We search for the strain along [1-100] under uniaxial stress at which the mean nearest-neighbour distance of Rb3Sb (P6_3/mmc) equals 3.6575 Å within 0.0030 Å, using PBEsol in VASP. Runs can only be done at -4.5, -3, -1.5 and 0 %. Nothing in between is available.

A first run at 0 % gives a value of 3.6627 Å. The value so far is too high. Since stretching a crystal usually moves its atoms apart, the next run moves to -3 %, which gives 3.6359 Å. The runs at -3 % and 0 % fall on either side of the target. A run at -1.5 %, between the two, yields 3.6491 Å. No available setting meets the tolerance. The neighbours -1.5 % and 0 % bracket 3.6575 Å, and of these 0 % comes closest at 3.6627 Å. Linear interpolation puts the target near -0.6 %.